**Looking through films with (11-20) faces for a suitable maximum atomic spin moment**

Using VASP with PBEsol, the maximum atomic spin moment is calculated for one candidate at a time, to find which of 12 films with (11-20) faces has a value of 3.1 μB, within 0.1 μB.

From previous calculations, the mean nearest-neighbour distance is known for all of the candidates. These values are collected in the table.

| candidate | crystal structure | film | mean nearest-neighbour distance (Å) |
|---|---|---|---|
| MnZnTe2(11-20) | R3m | 6.5 Å | 2.61 |
| CoNiPd(11-20) | P3m1 | 3.9 Å | 2.37 |
| CrCdSe2(11-20) | R3m | 4.2 Å | 2.48 |
| MnCrTe2(11-20) | P-3m1 | 4.1 Å | 2.67 |
| FePt(11-20) | R-3m | 8.1 Å | 2.56 |
| SrMn2P2(11-20) | P-3m1 | 7.5 Å | 2.38 |
| FeCo(11-20) | WC type | 7.3 Å | 2.32 |
| CoRh(11-20) | WC type | 6.5 Å | 2.45 |
| MnPdTe2(11-20) | P-3m1 | 4.1 Å | 2.63 |
| NiPt(11-20) | WC type | 8.0 Å | 2.48 |
| Co3Pd2Pt(11-20) | – | 8 Å, Pt at the surface | 2.44 |
| NaGdSeS(11-20) | R3m | 4.1 Å | 2.64 |

The choice of candidates was guided by a trend seen in earlier results for films with (11-20) faces: those with a larger mean nearest-neighbour distance mostly have a larger maximum atomic spin moment.

Starting with NaGdSeS(11-20), the maximum atomic spin moment comes out as 6.8 μB. The result lies above the target, so CoNiPd(11-20) is tried next, as its mean nearest-neighbour distance is smaller (2.37 Å). It gives 2.0 μB. A linear estimate points to a mean nearest-neighbour distance of about 2.43 Å. Among the remaining crystals, Co3Pd2Pt(11-20) is closest (2.44 Å). For it, 2.0 μB is found. The value is too low. The next choice is therefore FePt(11-20), which has a larger mean nearest-neighbour distance of 2.56 Å, and its result is 3.1 μB. The result is within the tolerance, which means this crystal is the answer, found after four runs.